The question here is which of 13 crystals of four elements has a longitudinal speed of sound of 5.594 km/s, within 0.100 km/s. The longitudinal speed of sound was calculated with PET-OMat-S in UPET, for one candidate at a time. The mean atomic mass of every candidate is known in advance and is listed below.

| candidate | structure | mean atomic mass (u) |
|---|---|---|
| Al2Ga2InP5 | I-4m2 | 46 |
| Ga4InSb4P | R3m | 91 |
| HfTiSi2Ge2 | C2 | 71 |
| SrAlGaS4 | P4/nbm | 45 |
| MgCdNi4O8 | I-4m2 | 36 |
| GaCu2AgSe4 | I-42m | 78 |
| Al5SbAs3P | R3m | 51 |
| Hf4Cr2CN | P-3m1 | 105 |
| Ta2Nb2VN5 | P-6m2 | 67 |
| AlCdAsSe | R3m | 73 |
| GaCoAgAu | P4mm | 108 |
| CaY2Te3Se | Pm | 97 |
| CuAu2Pt3Sn6 | P-3m1 | 146 |

Among crystals of four elements, a higher mean atomic mass mostly goes with a lower longitudinal speed of sound, according to earlier results. This guides which candidate to try next.

A first calculation for Ta2Nb2VN5 gives 7.600 km/s. This is too high, so the next candidate should have a higher mean atomic mass. We chose GaCoAgAu, with a mean atomic mass of 108 u, which gives 3.575 km/s. A linear estimate from the last two results places the target near a mean atomic mass of 87 u. The closest remaining candidate is Ga4InSb4P, at 91 u, which gives 3.901 km/s. This is too low, so the next candidate should have a lower mean atomic mass. We chose HfTiSi2Ge2, with a mean atomic mass of 71 u, which gives 5.654 km/s. With this result, the crystal is identified after four runs.